## Identifying, among crystals of three elements, a crystal with a specified band gap

Among 12 crystals of three elements, a crystal is sought with a band gap of 0.761 eV, within a tolerance of 0.100 eV. The band gap of each candidate is calculated in turn with PW91, using PySCF. Relaxation of the crystal structures was carried out in advance with PBE. Each candidate is listed below with its mean atomic mass, which does not need to be calculated.

\begin{tabular}{lrr}
\hline
candidate & structure & mean atomic mass (u) \\
\hline
Gd3InN & Pm-3m & 120.1 \\
HgCdTe2 & P3m1 & 142.1 \\
Al2SbAs & Pmc2\_1 & 62.7 \\
Cs4TeSe5 & Cm & 105.4 \\
Pt6Si2Ge & P-62m & 144.4 \\
Si3SnS8 & C2 & 38.3 \\
Al2AsP & P3m1 & 40.0 \\
Ga2AsP & P3m1 & 61.3 \\
MnCo2Si & Heusler & 50.2 \\
La3LuO6 & R-3 & 68.8 \\
ScAlN2 & P3m1 & 25.0 \\
NaNbO3 & Amm2 & 32.8 \\
\hline
\end{tabular}

For crystals of three elements, earlier results suggest that a higher mean atomic mass usually accompanies a smaller band gap, and the candidates are chosen with this in mind. The first candidate is Gd3InN, for which the band gap comes out as 0.000 eV. To raise the result, the search moves to a lower mean atomic mass, selecting La3LuO6 (68.8 u). The value obtained is 3.880 eV. Drawing a straight line through the two most recent results, the target corresponds to a mean atomic mass of approximately 110.0 u. The closest remaining candidate is Cs4TeSe5, at 105.4 u, which gives 0.719 eV. The result matches the target of 0.761 eV, so this crystal is the one sought.